# Choice of biaxial strain in the (0001) plane for a set volume per atom of W4Se5S3 (P3m1)

Which biaxial strain in the (0001) plane gives W4Se5S3 (P3m1) a volume per atom of 19.3 Å³? The tolerance is 0.1 Å³. Runs with rev-vdW-DF2 in VASP settle this. Only the settings -2, -1, 0, +1 and +2 % are available for runs.

The search starts at 0 %. The value there is 19.6 Å³.

The result up to now is too high. The relevant fact is that stretching a crystal usually gives it more volume. This points toward -1 %. At -1 % the value is 19.3 Å³.

This lies within the tolerance, and the search ends.